The question is at which thickness of a film with (111) faces the surface energy of Ba (fcc) reaches 0.303 J/m², within 0.006 J/m². Calculations with PET-OMat-S in UPET answer it. Values can be obtained at 3.6, 7.1, 10.7 and 14.3 Å, but not in between.

The search starts at 14.3 Å. This gives 0.184 J/m². Too low a result at the end of the range leaves only one direction open. The first run gave such a result. The next run therefore uses 10.7 Å. It yields 0.186 J/m².

The value moved toward the target but did not reach it. So the next run is at 3.6 Å, further along. It gives 0.302 J/m². With this, the target is reached. Three runs were needed in total.

The table below lists all runs in the order in which they were made.

```
thickness (Å)  surface energy (J/m²)
14.3                           0.184
10.7                           0.186
3.6                            0.302
```